Using PBEsol in GPAW 26.7.0, the effective electron mass of 14 crystals of four elements is calculated one candidate at a time until one lies within 0.06 mₑ of 0.29 mₑ.

The table below lists the band gap of each candidate from earlier calculations.

```
candidate    structure  band gap (eV)
Zn3CdSe4O12        P-1            3.4
ZrTi2SnO8        P-4m2            2.5
Rb4HfPtBr12      P-3m1            1.4
Mg2Pb3SeS4        Imm2            0.6
CsRbGe2Br6          Pm            3.0
TiCdB2O6           R-3            2.8
NaMg2AlSe4       I-42m            2.4
CsPbBrCl2       Pmn2_1            3.0
ZrSi4GeO12          C2            4.8
ZnGa2Te2Se2         C2            0.8
ZrTi3SO7            Cm            1.8
ZnCd2Te2Se        Imm2            0.6
Si2GeSn3N8        Imm2            0.9
K4AgAuAs2         C2/m            1.0
```

Among crystals of four elements, a larger band gap has mostly gone with a larger effective electron mass in earlier results, and the search uses this as a guide. A first calculation for ZnCd2Te2Se gives 0.06 mₑ. The result falls short of the target. The next candidate therefore has a larger band gap: K4AgAuAs2 (1.0 eV), which gives 0.31 mₑ. This result lies within the tolerance, so this crystal is the one looked for.